Which of these 8 crystals that contain gallium has a band gap of 0.79 eV, within 0.09 eV? The band gap is calculated with LDA in CP2K 2026.2, one candidate at a time. The structures used here come from an earlier relaxation with r2SCAN.

Here is the mean atomic mass of every candidate, known beforehand:

\begin{tabular}{lr}
\hline
candidate & mean atomic mass (u) \\
\hline
YScGaN3 (Imm2) & 40.9 \\
Al4Ga3InN8 (Cm) & 34.0 \\
Ga2O3 (R-3c) & 37.5 \\
GaIn5As6 (P-4m2) & 91.1 \\
Sc2Ga2InN5 (R3m) & 41.4 \\
Ga3Te2S (P-3m1) & 82.7 \\
AlGa2In2Sb5 (I-4m2) & 100.5 \\
GaInTeSe (Ima2) & 97.8 \\
\hline
\end{tabular}

The choice is guided by earlier results for crystals that contain gallium, where the band gap is mostly smaller when the mean atomic mass is higher.

A first calculation for Ga3Te2S gives a band gap of 0.00 eV.

The result is below the target, so the next candidate should have a lower mean atomic mass. Sc2Ga2InN5, with 41.4 u, comes out at 0.66 eV.

Since that is too low, we pick Ga2O3, whose mean atomic mass is lower at 37.5 u. Its result is 2.60 eV.

The result is above the target, so the next candidate should have a higher mean atomic mass. YScGaN3, with 40.9 u, comes out at 0.80 eV.

That matches the target of 0.79 eV, so the search ends here.